# Searching nitrogen-doped crystals that contain arsenic for a chosen change in volume per atom

Our goal is a change in volume per atom of -1.5 %, within 0.1 %, among 10 nitrogen-doped crystals that contain arsenic. We compute the change in volume per atom of one candidate after another with PET-OMat-S in UPET 0.3.1. From earlier calculations, each candidate has the following distance to the site's neighbours:

| candidate | crystal structure | defect | mean distance to neighbours (Å) |
|---|---|---|---|
| In4AsP3 | Pm | N-doped, cell of 32 atoms | 2.264 |
| Ga3As2P | Cm | N-doped, cell of 36 atoms | 2.083 |
| Al2AsP | P3m1 | N-doped, cell of 48 atoms | 2.062 |
| Al2Ga2As3P | P-4m2 | N-doped, cell of 32 atoms | 2.027 |
| CsY2AsC | P4mm | N-doped, cell of 30 atoms | 2.407 |
| Ga3Sb2As | P3m1 | N-doped, cell of 24 atoms | 2.131 |
| CuAsS | Pnma | N-doped, cell of 24 atoms | 1.932 |
| Al4As3P | Amm2 | N-doped, cell of 32 atoms | 2.030 |
| InAs | rock salt | N-doped, cell of 32 atoms | 2.589 |
| AlIn5As2P4 | Cm | N-doped, cell of 36 atoms | 2.214 |

For nitrogen-doped crystals that contain arsenic, earlier results link a larger distance to the site's neighbours to a larger change in volume per atom in most cases. We let this steer the search. The first candidate is N-doped Ga3Sb2As. It gives -4.7 %. The value is too low. Next comes N-doped InAs, whose distance to the site's neighbours of 2.589 Å is larger, and it gives -1.5 %. With this crystal the search is complete after two runs, since it is the one we are looking for.